### The pressure at which Ge3Sn5O8 (Cm) reaches a target lattice parameter b

We determine the pressure at which Ge3Sn5O8 (Cm) has a lattice parameter b of 4.5067 Å. The tolerance is 0.0007 Å. Calculations use r2SCAN+rVV10 as implemented in VASP 6.6.1. Calculations are available only at 0, 0.5, 1 and 1.5 GPa.

We begin with 0 GPa, which gives 4.5198 Å.

The result to date is too high. The next step follows from the fact that pressure usually shortens the lattice parameters. Setting 0.5 GPa gives 4.5157 Å.

A linear estimate from the last two runs points to about 1.60 GPa. We run the closest available setting, 1.5 GPa. This yields 4.5063 Å.

The search is complete after three runs, as this result lies within the tolerance.

The table below gives every run in chronological order.

| pressure (GPa) | b (Å) |
|---|---|
| 0 | 4.5198 |
| 0.5 | 4.5157 |
| 1.5 | 4.5063 |